Calculations with PBEsol in Quantum ESPRESSO 7.5 were performed for one candidate at a time, in order to identify among 11 films with (001) faces one whose ionisation energy is 4.4 eV, within 0.1 eV. For each candidate, the mean nearest-neighbour distance is known from previous calculations and is shown in the table below.

```
candidate        crystal structure    film  mean nearest-neighbour distance (Å)
MgGeO3(001)                   Pnma   7.4 Å                                 1.90
AgReO4(001)                 I4_1/a   8.5 Å                                 1.86
SrMgO2(001)                   Pnma   5.4 Å                                 2.02
LiCl(001)                rock salt  12.9 Å                                 2.48
ZrS2(001)                   P2_1/c   9.3 Å                                 2.45
CdSb(001)                     Pbca   8.5 Å                                 2.79
PbSe(001)                rock salt  15.4 Å                                 2.93
Al2Ga2GeO8(001)               C2/m  22.9 Å                                 1.83
Na5Br2Cl3(001)                C2/m  12.8 Å                                 2.76
CsReN2F2(001)                 C2/c  12.2 Å                                 1.99
ScTaO4(001)                   C2/m  19.5 Å                                 1.93
```

In the search, use was made of the tendency, seen in earlier results for films with (001) faces, of a larger mean nearest-neighbour distance to go mostly with a lower ionisation energy.

The first candidate is LiCl(001), whose ionisation energy was calculated as 7.1 eV. This result is too high, so a candidate with a larger mean nearest-neighbour distance was taken next: CdSb(001), with a mean nearest-neighbour distance of 2.79 Å. It gave 4.6 eV. As the value exceeded the target, PbSe(001), whose mean nearest-neighbour distance is larger at 2.93 Å, was calculated next and gave 4.4 eV. With this, the sought crystal was found after three runs in total.